## Matching a target electron affinity within films that contain silicon

Goal: among 8 films that contain silicon, one with an electron affinity of 3.111 eV, within 0.070 eV. Candidates run one by one with SCAN in GPAW 26.7.0. Structures were relaxed beforehand with PBE.

From earlier calculations, the candidates have the following band gaps.

| candidate | crystal structure | film | band gap (eV) |
|---|---|---|---|
| Si3Sn(11-20) | P3m1 | 4.1 Å, H-capped | 2.937 |
| SiGe3(11-20) | P3m1 | 6.0 Å, H-capped | 2.139 |
| Si4F(111) | – | 13 Å, H-capped, F at the surface | 1.097 |
| Si4Br(111) | – | 13 Å, H-capped, Br at the surface | 1.088 |
| SiO2(0001) | P3_121 | 12.9 Å | 4.258 |
| Si3Ge2Sn(100) | Imm2 | 4.1 Å, H-capped | 1.761 |
| Si4H(111) | – | 13 Å, H-capped, H at the surface | 1.257 |
| Si4Cl(111) | – | 13 Å, H-capped, Cl at the surface | 1.131 |

For films that contain silicon, earlier results link a larger band gap mostly to a smaller electron affinity, which guides the next choice. First candidate: Si4Br(111), electron affinity 4.574 eV. The result is too high, so Si3Sn(11-20) follows, its band gap larger at 2.937 eV. Result 2.771 eV. That is too low, so the next candidate has a smaller band gap: SiGe3(11-20), with 2.139 eV. It gives 3.103 eV. That meets the target. The search ends with this crystal after three runs.